At which biaxial strain in the (0001) plane does the minimum direct gap of BiTeCl (P6_3mc) reach 1.589 eV, to within 0.020 eV? Calculations with HSE06@PBE in GPAW 26.7.0 can answer that. Before these calculations, the crystal structures had been relaxed with PBE+D3(BJ). Not every setting is open to calculation. Runs can be carried out at 0, +1.5, +3 and +4.5 % only.

Starting at 0 %, the calculation gives 1.716 eV. With the first run at a limit of the range and its value too high, the remaining candidates all lie on one side. Trying +3 % next gives 1.451 eV.

Going by a straight line through the last two runs, the target should be near +1.4 %. The nearest setting, +1.5 %, produces 1.576 eV. Close enough: the search is complete.